## Finding the biaxial strain in the (001) plane at which ZrHfTiN3 (Imm2) reaches a given mean nearest-neighbour distance

The question is at which biaxial strain in the (001) plane the mean nearest-neighbour distance of ZrHfTiN3 (Imm2) reaches 2.199 Å, within 0.001 Å. I answered it with PET-MAD-S 1.6 calculations in UPET. The available settings for runs are -1.6, -0.8, 0, +0.8 and +1.6 %, and no others.

At 0 %, the first run gives 2.205 Å. The value so far is too high. Since stretching a crystal usually moves its atoms apart, the next run was −1.6 %, which gave 2.192 Å. Drawing a straight line through the last two results puts the target near −0.74 %. I ran the nearest setting, −0.8 %, and got 2.198 Å. This lies within the tolerance of the target, which ends the search.